# Tuning the minimum direct gap of HfTiSiGeO8 (I-4m2) by pressure

Calculations with PBEsol, performed in VASP 6.6.1, are used to determine the pressure at which HfTiSiGeO8 (I-4m2) attains a minimum direct gap of 1.30 eV, within 0.04 eV. The admissible settings for a run are limited to 0, 5, 10 and 20 GPa.

The search begins at 0 GPa, where the result is 1.09 eV.

The value from the first run was too low, and that run already used an extreme setting. So the search can only go one way. 5 GPa comes next and gives 1.32 eV.

As this is within the tolerance of the target value, no further runs were made. The search required two runs.

Interpolation between the runs places exactly 1.30 eV at about 4.57 GPa.